## Which biaxial strain in the (0001) plane gives GaAs (wurtzite) the right volume per atom

So, for GaAs (wurtzite): which biaxial strain in the (0001) plane brings its volume per atom to 23.252 Å³, to within 0.100 Å³? We'll work it out with PBE, using the unnamed plane-wave code. We can only run it at -2.4, -1.2, 0, +1.2 and +2.4 %, so those are the settings to pick from.

Starting at +1.2 %, we get 24.169 Å³. We know that stretching a crystal usually gives it more volume. With the current value too high, the sensible next step is -1.2 %, and that gives 23.224 Å³. That lands inside the tolerance around the target of 23.252 Å³, so we stop. For the record, interpolation between the runs puts exactly 23.252 Å³ at about -1.13 %.